The target was a density of 7.8 g/cm³, within 0.2 g/cm³. The candidates were 12 crystals of three elements. I calculated one at a time, with PBE in VASP. The mean atomic mass is already known for every candidate. Here it is:

| candidate | structure | mean atomic mass (u) |
|---|---|---|
| TaNbS8 | P422 | 53 |
| CrCoO3 | R3c | 32 |
| InB3Sb4 | Pmm2 | 79 |
| Pd5Pt3Ge8 | Pm | 106 |
| Zn2CoTe3 | Imm2 | 95 |
| Cd7Se5S2 | R3m | 89 |
| CoNi2Pt | R3m | 93 |
| NbAlRu2 | P4/mmm | 81 |
| LaNi2Sn2 | I4/mmm | 99 |
| ZrIrP2 | P4/nmm | 86 |
| ScAl3N4 | P-43m | 23 |
| AlGa2As3 | R3 | 65 |

Among crystals of three elements, a higher mean atomic mass mostly goes with a higher density. That guides the choice here. I started with Zn2CoTe3, which gave 5.6 g/cm³. Too low. Next was Pd5Pt3Ge8, with a higher mean atomic mass of 106 u. The result was 10.5 g/cm³. Drawing a straight line through the last two points gives a mean atomic mass of roughly 100 u. LaNi2Sn2, at 99 u, is the nearest one left. It gave 7.7 g/cm³. LaNi2Sn2 comes out at 7.7 g/cm³, which meets the target. That took three runs.